## Search over the strain along [111] under uniaxial stress for a target minimum optical phonon frequency of GaSb (zinc blende)

Calculations with PBEsol in VASP 6.6.1 were used to establish the strain along [111] under uniaxial stress at which GaSb (zinc blende) attained a minimum optical phonon frequency of 209.4 cm⁻¹, with a tolerance of 0.7 cm⁻¹. The grid of settings comprised -3, -1.5, +1.5 and +3 % only.

The initial setting was +1.5 %, giving 215.2 cm⁻¹.

As the first result lay above the target and its dependence on the setting was not yet known, the next run was made at -1.5 %. This gave 222.4 cm⁻¹.

The straight line through the previous two runs crossed the target at about +3.9 %. At +3 %, the setting nearest to this, the value was 209.0 cm⁻¹.

With this result inside the tolerance, the search ended.